## Matching a desired effective electron mass within crystals of space group R3m

This search goes through 11 crystals of space group R3m to find an effective electron mass of 0.210 mₑ within 0.010 mₑ. The calculations use PBEsol in VASP 6.6.1, one candidate at a time.

We list the minimum direct gap of the candidates in the table below. The values are taken from earlier calculations.

```
candidate     minimum direct gap (eV)
BaHfN2                          2.224
Al4GaSbAs4                      0.644
Zn2Be3Cd2Te7                    1.285
CdPb3Te2Se2                     0.552
AlGa2BN4                        2.873
Al7GaP8                         2.125
Si3SnO8                         3.212
Sn2AsP                          0.940
Al3In4As4P3                     0.438
Al3InAs4                        0.918
AlInCdO4                        1.086
```

Earlier results for crystals of space group R3m show that those with a larger minimum direct gap mostly have a larger effective electron mass. This guides the choice among the candidates.

The first calculation, for BaHfN2, gives 0.365 mₑ. This result is too high, so the next candidate should have a smaller minimum direct gap. It is AlInCdO4, with a minimum direct gap of 1.086 eV, and gives 0.214 mₑ. This crystal meets the target within the tolerance. The search is complete.